The mean nearest-neighbour distance of ZnTe (zinc blende) is to be brought to 2.6597 Å, within 0.0090 Å, by adjusting the share of Zn replaced by Cd. Each run is a PBEsol calculation in VASP. Calculations are available at the following settings only: 0, 25, 50, 75 and 100 %.

The initial run is made at 0 % and gives 2.6276 Å. The search began at the end of the range. That first value was too low. So the remaining settings all lie on one side. Next comes 50 %, which gives 2.6847 Å.

A straight line through the last two runs reaches the target at about 28 %. The nearest available setting, 25 %, gives 2.6581 Å. That result lies within the tolerance, and the search is complete.